Finding the biaxial strain in the (001) plane that gives ZrTiSi2 (Pmn2_1) a chosen strain normal to the plane

For ZrTiSi2 (Pmn2_1), we look for the biaxial strain in the (001) plane at which the strain normal to the plane equals 0.68 % within 0.10 %. Each run uses PET-OMat-S in UPET 0.3.1. The setting must come from the list -2.4, -1.2, +1.2 and +2.4 %, as these are the only values at which a run is possible.

We begin at +2.4 % and obtain -1.21 %.
So far the value is too low. Given that a crystal that is stretched in a plane usually gets thinner across it, the search turns to -1.2 %, where the calculation yields 0.65 %.
This meets the target 0.68 % within the tolerance and ends the search after two runs.